### Search over strain along [001] under uniaxial stress for a target minimum direct gap in Rb2Mg2BiSb (P4mm)

This section describes a search for the strain along [001] under uniaxial stress that brings the minimum direct gap of Rb2Mg2BiSb (P4mm) to 1.207 eV, within a tolerance of 0.009 eV. All runs used HSE06@PBE in GPAW. All structures were taken from an earlier relaxation with PBE. Runs could be performed only at -2, -1, 0, +1 and +2 %.

We started at 0 %, which gives 1.259 eV.

Because the value is too high and one run gives no direction, we made a second run at +1 %. This yields 1.213 eV.

With this, the target of 1.207 eV is met within the tolerance, and the search is finished after two runs.